At which share of Te replaced by S does the electron affinity of Bi2Te3 (single layer) reach 5.402 eV, within 0.030 eV? Calculations with PBEsol in SIESTA answer this. The data set covers 0, 50, 83.3 and 100 % and no other settings.

At 0 %, the first run gives 4.460 eV.
The first run used a setting at one end of the range. Its result was too low. Only settings on one side are left. The next run uses 83.3 % and gives 5.404 eV.
This is close enough to 5.402 eV. The search is complete.